## Point defects in crystals that contain sulfur selected by change in volume per atom

Among 13 point defects in crystals that contain sulfur, one with a change in volume per atom of 1.94 % within 0.20 % is sought. Candidates are calculated one after another using PBEsol in GPAW.

From earlier calculations, the candidates have the following values of distance to the site's neighbours.

```
candidate   crystal structure                                            defect  mean distance to neighbours (Å)
Zn2Cd2SeS3               P3m1                                           8.33% P                            2.420
ReTeS                   F-43m                                            25% As                            2.482
MgZnAl4S8               F-43m                        Ge-doped, cell of 28 atoms                            2.506
Te2S                       C2                        As-doped, cell of 24 atoms                            2.320
ZnCdSeS                  Pmm2                        Ag-doped, cell of 32 atoms                            2.520
PtSnS                   P2_13                                             25% I                            2.729
MgCdSeS                   R3m                                          14.3% Br                            2.804
Ga2Cu2SeS3                 C2                                          12.5% Pd                            2.389
In2CS                    P3m1  5.56% Ti, +1% biaxial strain in the (0001) plane                            2.084
Li2S             antifluorite                        Cd-doped, cell of 48 atoms                            2.693
Be3Te2S                    Cc                         B-doped, cell of 36 atoms                            1.983
Na2In3AgS6               C2/m                        Sb-doped, cell of 36 atoms                            2.880
MgZnCdS3                 P3m1                        Te-doped, cell of 24 atoms                            2.763
```

Among point defects in crystals that contain sulfur, a larger distance to the site's neighbours has in earlier results mostly gone together with a larger change in volume per atom, and the selection follows this relation.

1. The initial calculation, for Te-doped MgZnCdS3, yields 3.65 %.
2. A result above the target calls for a crystal with a smaller distance to the site's neighbours. The next candidate, Ag-doped ZnCdSeS (2.520 Å), gives -0.79 %.
3. By a linear estimate, the target corresponds to a distance to the site's neighbours of about 2.669 Å. Cd-doped Li2S, whose distance to the site's neighbours of 2.693 Å is nearest among the remaining candidates, yields 2.54 %.

The search ended without a match. The results so far and the rule that guided the search place the wanted crystal at a distance to the site's neighbours between 2.520 Å and 2.693 Å, but none of the untried candidates lies in that range. The closest result was that of Cd-doped Li2S, at 2.54 %.